Finding the strain along [0001] under uniaxial stress that gives Ga2O3 (R-3c) a chosen density

The task: find the strain along [0001] under uniaxial stress at which the density of Ga2O3 (R-3c) comes to 6.49 g/cm³, within 0.01 g/cm³. The runs use PBEsol in Quantum ESPRESSO. Only a limited set of settings is available. It consists of -2, -1, 0, +1 and +2 %.

We start at 0 %. The result is 6.42 g/cm³.

Here the result is too low. It is known that stretching a crystal usually lowers its density. Following this, we try -2 %. It yields 6.49 g/cm³. Close enough. The target of 6.49 g/cm³ is reached, and the search ends after two runs.